Which of 10 selenium-doped crystals has a substitution energy of 15.05 eV, within 0.20 eV? To answer this, candidates are calculated one after another using r2SCAN in the unnamed plane-wave code. Earlier calculations give the following values of change in volume per atom for the candidates.

| candidate | crystal structure | defect | change in volume (%) |
|---|---|---|---|
| Ag2HgGeTe3S | Cm | Se-doped, cell of 32 atoms | 0.726 |
| GaIn4SbP4 | R3m | Se-doped, cell of 30 atoms | 1.867 |
| GaB5As6 | Cm | Se-doped, cell of 36 atoms | 0.379 |
| Cu2PS4 | I-42m | Se-doped, cell of 56 atoms | 0.227 |
| InCuO2 | R-3m | Se-doped, cell of 28 atoms | 4.901 |
| MgTi2O5 | Cmcm | Se-doped, cell of 48 atoms | 3.034 |
| BN | wurtzite | Se-doped, cell of 48 atoms | 5.462 |
| Bi2TeO2 | I4/mmm | Se-doped, cell of 25 atoms | -1.540 |
| PbS | rock salt | Se-doped, cell of 32 atoms | 0.658 |
| Th2BrN2Cl | P2_1/m | Se-doped, cell of 24 atoms | -0.819 |

In earlier work on selenium-doped crystals, those with a larger change in volume per atom were mostly found to have a higher substitution energy. Candidates are picked with this in mind. A first calculation, for Se-doped Bi2TeO2, returns -0.37 eV. Since the result is below the target, Se-doped BN is chosen next for its larger change in volume per atom of 5.462 %. Its result is 15.01 eV. The result is within tolerance of the target, which identifies this as the crystal sought.